# Finding the strain along [100] under uniaxial stress that gives Ca2SiO4 (P2_1/c) a target mean nearest-neighbour distance

We want to find the strain along [100] under uniaxial stress at which Ca2SiO4 (P2_1/c) has a mean nearest-neighbour distance of 1.8321 Å, to within 0.0006 Å, using MACE-MPA-0+D3(BJ) in MACE. Runs are only possible at the following settings: -4.5, -3, -1.5 and 0 %.

Starting from 0 %, the result is 1.8357 Å.

Our current value is too high. Physics points the way here: stretching a crystal usually moves its atoms apart. Following that, we moved to -3 % and obtained 1.8285 Å.

Drawing a straight line through the last two results puts the target near -1.5 %, so we run at -1.5 %, the closest setting available, and get 1.8321 Å.

This lies within the tolerance of the target, so the search ends here, after three runs.